At which biaxial strain in the (0001) plane does the volume per atom of MnFe2Ni9 (P-3m1) reach 11.227 Å³, within 0.020 Å³? We answer this with calculations using SevenNet-0 in SevenNet 0.13.0. Runs are available at -1.5, -0.75, 0, +0.75 and +1.5 % and at no other settings.

The first run, at 0 %, gives 11.123 Å³. The value so far is too low. We know that stretching a crystal usually gives it more volume, so the next setting to try is +1.5 %. It gives 11.303 Å³. The straight line through our last two points crosses the target near +0.87 %. Running at +0.75 %, the closest setting, gives 11.214 Å³. That is within the tolerance, and no further runs are needed.